At which strain along [010] under uniaxial stress does the mean nearest-neighbour distance of BaTiO3 (Amm2) reach 2.062 Å, within 0.001 Å? PBEsol calculations in VASP answer this. Calculations are limited to the settings -1.5, 0, +1.5 and +3 %.

Starting point: 0 %, giving 2.071 Å. The value is too high, and with only one run the direction is open, so a second run is made at -1.5 %. Result: 2.079 Å. A linear estimate based on the last two runs gives about +1.7 %. The closest setting available is +1.5 %, with 2.062 Å. That meets the target 2.062 Å within the tolerance. Search complete after three runs.